Finding the biaxial strain in the (001) plane that gives Tl2OsBr3Cl3 (Fmm2) a chosen density

We seek the biaxial strain in the (001) plane at which Tl2OsBr3Cl3 (Fmm2) has a density of 6.375 g/cm³, to within 0.008 g/cm³, and we use PBEsol in GPAW 26.7.0 to find it. The setting must come from the list 0, +1.2, +2.4 and +3.6 %, as these are the only values at which a run is possible.

At 0 %, the starting point, the calculation yields 6.539 g/cm³.

So far the value is too high. Given that stretching a crystal usually lowers its density, the search turns to +2.4 %, where the calculation yields 6.420 g/cm³.

A linear estimate from the last two runs places the target near +3.3 %. We run at +3.6 %, the closest available setting, and obtain 6.374 g/cm³.

Here the result reaches the target of 6.375 g/cm³ within the tolerance, and the search ends.

The runs discussed so far are summarised in the following table, in chronological order.

| strain (%) | density (g/cm³) |
|---|---|
| 0 | 6.539 |
| 2.4 | 6.420 |
| 3.6 | 6.374 |